## Selection from crystals that contain arsenic on the basis of density of states near the Fermi level

Which of 10 crystals that contain arsenic has a density of states near the Fermi level of 0.78 states/eV per atom, within 0.02 states/eV per atom? Candidates are calculated one by one, using LDA in SIESTA. Values of mean nearest-neighbour distance from earlier calculations are available for all candidates and are given here.

| candidate | structure | mean nearest-neighbour distance (Å) |
|---|---|---|
| TaPtAs2I2 | Pm | 2.616 |
| ScTaAl2As2 | F222 | 2.664 |
| AlBAsN | P3m1 | 2.074 |
| Ga3SbAs2P2 | Cm | 2.409 |
| AlIn3As2N2 | C2 | 2.144 |
| Ga3AsPN | P3m1 | 2.173 |
| AlB3As4 | Pmm2 | 2.008 |
| GaInSbAs | P3m1 | 2.599 |
| Al2Ga2AsN3 | Cm | 1.984 |
| WAsI | P-6m2 | 2.669 |

The selection draws on earlier results for crystals that contain arsenic, in which a larger mean nearest-neighbour distance has mostly been accompanied by a higher density of states near the Fermi level.

The first candidate is ScTaAl2As2, with a density of states near the Fermi level of 0.44 states/eV per atom. Next comes WAsI, chosen for its larger mean nearest-neighbour distance of 2.669 Å because the last result was too low, and it yields 0.77 states/eV per atom. That identifies the crystal sought. The search is complete after two runs.